At which biaxial strain in its plane does the film height of Sb4Se3S3 (single layer) reach 6.559 Å, within 0.020 Å? This is determined by calculations with PBEsol in VASP. No settings other than 0, +1, +2 and +4 % were considered in the calculations.

The value obtained in the first run, at 0 %, is 6.658 Å.

A value that was too high was obtained in the first run, which used one of the two extreme settings. The remaining candidates all lay on one side, and +1 % was taken next. The result was 6.559 Å. The target 6.559 Å is thereby reached within the tolerance, and no further runs were made.